Which of 11 crystals of space group P4mm has a mean nearest-neighbour distance of 2.00 Å, within 0.03 Å? Candidates were calculated one after another with r2SCAN in GPAW. Already known for all candidates, the mean atomic mass is shown below.

| candidate | mean atomic mass (u) |
|---|---|
| SnPbI2F2 | 103 |
| Hf2WMoN4 | 87 |
| LuTaZnPt | 154 |
| Nb2Mo2Si7Ge | 54 |
| Ru4BiP | 107 |
| Nb2CrMoN2 | 60 |
| Cu3S2 | 51 |
| CaTiO3 | 27 |
| Cs2Li2Br3Cl | 69 |
| Al6CoRhRu4 | 61 |
| BaPd2BiAs | 127 |

Among crystals of space group P4mm, a higher mean atomic mass has mostly gone with a larger mean nearest-neighbour distance in earlier results. The search was guided by this relation. For Cu3S2, the first candidate, the calculated mean nearest-neighbour distance is 2.30 Å. Being too high, the value calls for a lower mean atomic mass. For CaTiO3, with 27 u, the result is 1.99 Å. The search among crystals stopped here, with the sought crystal identified after two runs.